The aim is to find the strain along [001] under uniaxial stress that brings the minimum direct gap of BaSrZrTiO6 (F-43m) to 3.722 eV, within 0.008 eV. Each run is an HSE06 calculation in Quantum ESPRESSO 7.5. Structural relaxation was done beforehand, with r2SCAN. For reference, the available settings are 0, +1.5, +3 and +4.5 %, and no others.

We begin at 0 %, which gives 3.881 eV. A value above the target at the outermost setting leaves settings on one side only. The next, +3 %, yields 3.767 eV.

From the last two runs, a linear estimate gives roughly +4.2 %. The next run is at +4.5 %, the nearest available setting, with a result of 3.718 eV. The search is complete: +4.5 % gives 3.718 eV, within the tolerance.